The minimum direct gap of crystals that contain zinc and the search for a set value

Goal: a minimum direct gap of 2.562 eV, within 0.200 eV. Candidates: 13 crystals that contain zinc. Method: HSE06@PBE in GPAW, one candidate per run. The structures used here come from an earlier relaxation with PBE.

Known in advance: the mean atomic mass of each candidate. Here it is:

```json
[
  {"candidate": "ZnPb2Se2S", "structure": "Cm", "mean atomic mass (u)": 111.6},
  {"candidate": "MgZnSeS", "structure": "Pmm2", "mean atomic mass (u)": 50.2},
  {"candidate": "Zn3CdTe4", "structure": "P3m1", "mean atomic mass (u)": 102.4},
  {"candidate": "CaZnPI", "structure": "R3m", "mean atomic mass (u)": 65.8},
  {"candidate": "ZnWO4", "structure": "P2/c", "mean atomic mass (u)": 52.2},
  {"candidate": "ZnAl6SnN8", "structure": "Pm", "mean atomic mass (u)": 28.6},
  {"candidate": "Mg2ZnGeO4", "structure": "P4mm", "mean atomic mass (u)": 31.3},
  {"candidate": "Zn3WPb3Sb2O14", "structure": "P321", "mean atomic mass (u)": 63.9},
  {"candidate": "Zn2Cd4Te3Se3", "structure": "Cm", "mean atomic mass (u)": 100.0},
  {"candidate": "SrLaNbZnO6", "structure": "F-43m", "mean atomic mass (u)": 48.1},
  {"candidate": "ZnCdPb6Se8", "structure": "P2/m", "mean atomic mass (u)": 128.3},
  {"candidate": "MgZnSe2", "structure": "R3m", "mean atomic mass (u)": 61.9},
  {"candidate": "Mg3ZnO4", "structure": "I4/mmm", "mean atomic mass (u)": 25.3}
]
```

We use a trend from earlier results. In crystals that contain zinc, the minimum direct gap is mostly smaller when the mean atomic mass is higher. The first candidate is ZnWO4. Its minimum direct gap comes out at 4.704 eV. This is too high. So the next crystal should have a higher mean atomic mass. We take Zn2Cd4Te3Se3, with mean atomic mass 100.0 u. It gives 1.171 eV. Since the result is too low, we choose a crystal with a lower mean atomic mass. This is CaZnPI, at 65.8 u. Its result is 2.540 eV. So this is the crystal we were looking for.